# Finding the strain along [100] under uniaxial stress that gives WMoN2 (Pmm2) a chosen uniaxial stress

At what strain along [100] under uniaxial stress does the uniaxial stress of WMoN2 (Pmm2) come to 3.930 GPa, within 0.800 GPa? To answer this, we carried out r2SCAN calculations with VASP. Runs could be performed only at -1.5, -0.75, +0.75 and +1.5 %.

The first run, at -0.75 %, gives -4.226 GPa. Our value is too low. We know that more stretching needs more tensile stress, so the next setting to try is +0.75 %, and it yields 3.954 GPa. This value is close enough to the target of 3.930 GPa, and no further runs are needed.